This section finds the pressure that gives Fe2BiP (P-6m2) a net spin moment per atom of 0.504 μB, within 0.005 μB. All runs used PBE as implemented in SIESTA. Only 0, 2.5, 5 and 7.5 GPa are available as settings for the runs.

The first run, at 0 GPa, gives 0.602 μB. The result of the first run was too high. That run used a setting at the end of the range, so only one side was left to search. With 2.5 GPa, the value was 0.562 μB. From a straight line through the last two results, the target lies at about 6.1 GPa. At 5 GPa, the closest setting, the value is 0.532 μB. A straight line through the last two runs points to about 7.3 GPa. The run at 7.5 GPa, the nearest setting, gives 0.504 μB. This is within the tolerance, and the search ends.